The strain along [001] under uniaxial stress is sought at which the Fermi velocity of AlFeCo2 (Heusler) comes to 3.50 ×10⁵ m/s, to within 0.04 ×10⁵ m/s. Runs use LDA with VASP 6.6.1. Calculations are available only at -3.6, -2.4, -1.2 and 0 %.

At 0 %, the starting point, the result is 3.91 ×10⁵ m/s. Because the first run, at the end of the range, gave too high a value, all remaining candidates lie on one side. The next is -1.2 %, with a result of 3.79 ×10⁵ m/s.

The last two results, joined by a straight line, point to about -4.1 %. At -3.6 %, the nearest setting, the result is 3.19 ×10⁵ m/s. A linear estimate through the last two points gives about -2.4 %, so the next run is at -2.4 %. It yields 3.52 ×10⁵ m/s. With this run the target of 3.50 ×10⁵ m/s is reached within the tolerance, after four runs in all.

The runs described above appear in the following table in order of execution.

| strain (%) | mean Fermi velocity (×10⁵ m/s) |
|---|---|
| 0 | 3.91 |
| -1.2 | 3.79 |
| -3.6 | 3.19 |
| -2.4 | 3.52 |